Which of 10 crystals with the antifluorite structure has a Fermi velocity of 11.6 ×10⁵ m/s, within 0.3 ×10⁵ m/s? We compute the Fermi velocity one candidate at a time with PBE in GPAW.

From earlier calculations, the candidates have the following mean nearest-neighbour distances:

| candidate | mean nearest-neighbour distance (Å) |
|---|---|
| Al2Pt | 2.58 |
| Pd2Si | 2.48 |
| Ga2Pt | 2.60 |
| In2Pt | 2.80 |
| Be2Sn | 2.52 |
| Cu2Ru | 2.49 |
| Ni2P | 2.28 |
| In2Au | 2.89 |
| Rh2P | 2.41 |
| Hg2Sn | 3.07 |

Among crystals with the antifluorite structure, a larger mean nearest-neighbour distance has mostly gone with a higher Fermi velocity in earlier results. The choice follows this.

We start with Rh2P, which gives 8.2 ×10⁵ m/s. Since the value is too low, we pick Ga2Pt with its larger mean nearest-neighbour distance (2.60 Å) and obtain 9.9 ×10⁵ m/s. The last two results, joined by a straight line, suggest a mean nearest-neighbour distance of roughly 2.79 Å. The remaining candidate nearest to it, In2Pt at 2.80 Å, yields 11.0 ×10⁵ m/s. A straight line through the last two results puts the target at a mean nearest-neighbour distance of about 2.91 Å. Closest among those left is In2Au (2.89 Å), which gives 11.5 ×10⁵ m/s. This lies close enough to the target of 11.6 ×10⁵ m/s, which makes this crystal the answer.